Using HSE06 in VASP 6.6.1, candidates from 9 crystals that contain bismuth are calculated one after another until one has a band gap of 2.282 eV, within 0.100 eV. Structural relaxation used a different method, PBE. Already available for all candidates is the mean atomic mass:

```
candidate                  mean atomic mass (u)
Na3Bi (P6_3/mmc)                          69.49
Ga6BiPO14 (R3m)                           40.10
BiSb (NiAs type)                         165.37
Mn2BiCl (P-6m2)                           88.58
Bi8Te3Se3 (C2/m)                         163.68
ScBiO3 (cubic perovskite)                 60.39
Zr2Co2BiSb (P-4m2)                       105.18
Ba2TaBiO6 (R-3)                           76.06
TiZnBi2O6 (P4mm)                          62.72
```

Guide for crystals that contain bismuth, from earlier results: a higher mean atomic mass mostly comes with a smaller band gap.

For Na3Bi, the first candidate, the result is 0.166 eV. That is too low, so a crystal with a lower mean atomic mass is next: Ga6BiPO14, at 40.10 u. It gives 2.301 eV. This is the crystal the search was for, and no further candidate is checked.